Finding a crystal with a given volume per atom among crystals that contain germanium

Calculations with vdW-DF-cx in SIESTA were run on 9 crystals that contain germanium, one at a time, to find one whose volume per atom reached 8.02 Å³ within 0.70 Å³.

Listed below is the mean atomic mass of each candidate, known in advance.

| candidate | structure | mean atomic mass (u) |
|---|---|---|
| GePb4C3 | P3m1 | 117.18 |
| GeSe2 | Ibam | 76.86 |
| Si3GeO8 | Pmmm | 23.74 |
| ZrCo6Si2Ge4 | P-6m2 | 60.89 |
| LaGaGe | I4_1md | 93.75 |
| ZrSi3Ge2C2 | P3m1 | 43.10 |
| GeBi2As2I2 | R-3m | 127.75 |
| HfCo6Si2Ge4 | P-6m2 | 67.60 |
| SiGeSn2 | C2/m | 84.53 |

The next candidate was chosen using earlier results for crystals that contain germanium, in which a higher mean atomic mass mostly came with a larger volume per atom. The first crystal calculated was GeSe2, with a result of 29.12 Å³. Above target, so the search went to Si3GeO8, whose mean atomic mass of 23.74 u is lower. Result: 8.41 Å³. The value fell within the tolerance, so the search ended with this crystal.